Which pressure brings the volume per atom of NbSn3S8 (P-3m1) to 21.4 Å³, within 0.1 Å³? Calculations with r2SCAN+D3(BJ), carried out in the unnamed code, settle this. Calculations can be run only at the settings 0, 0.5, 1 and 2 GPa.

The search starts at 1 GPa, where the value is 21.9 Å³.

At this stage the value is too high. Because pressure lowers the volume per atom, the search moves to 2 GPa. The result is 21.4 Å³. With this result the target is met within the tolerance. In total the search took two runs.